### Search over thickness of a film with (001) faces for a target electron affinity in HfO2 (rutile)

The target is an electron affinity of 1.908 eV for HfO2 (rutile), with a tolerance of 0.010 eV. We vary the thickness of a film with (001) faces and compute each setting with HSE06@PBE in GPAW 26.7.0. The crystal structures stem from an earlier relaxation with PBE. Runs are possible only at 4.9, 8.1, 11.3 and 14.6 Å, and the search therefore stays within this set.

We begin with a run at 14.6 Å. It gives 1.636 eV. The first run uses the outermost setting and returns a value that is too low, so every remaining candidate lies on one side of it. The next run uses 11.3 Å and gives 1.648 eV.

The direction is right and the step too small. We run next at 4.9 Å, which yields 1.909 eV. That meets the tolerance, so no further run is needed.